The question addressed here is at which pressure the lattice parameter b of NiRu3 (Immm) reaches 4.2350 Å, within 0.0010 Å. It is answered by PBEsol calculations in VASP. The set of settings at which runs are possible is limited to 0, 1.5, 3 and 4.5 GPa.

Starting at 0 GPa, the calculation returns 4.2424 Å. The current value is too high. It is known that pressure usually shortens the lattice parameters. The search therefore moves to 1.5 GPa, which yields 4.2356 Å. With 4.2356 Å at 1.5 GPa, the target of 4.2350 Å is met, after two runs.